Determination of the share of Ga replaced by In at which AlGa3AsP3 (R3m) attains a target volume per atom

The share of Ga replaced by In at which the volume per atom of AlGa3AsP3 (R3m) reaches 24.86 Å³, within 0.20 Å³, was sought by calculations at the SevenNet-l3i5 level with SevenNet. Only the settings 0, 33.3, 66.7, 83.3 and 100 % can be used for the runs.

Initially, 66.7 % was used, and 24.16 Å³ was obtained. The first value lies below the target. To establish which way to proceed, a second run was carried out at 100 %. The result was 25.66 Å³.

A linear estimate from the two most recent runs gives about 82 %. Since 83.3 % is the nearest available setting, it was used. The result was 24.88 Å³. The search was concluded at 83.3 %, where 24.88 Å³ meets the target of 24.86 Å³. Altogether, three runs were needed.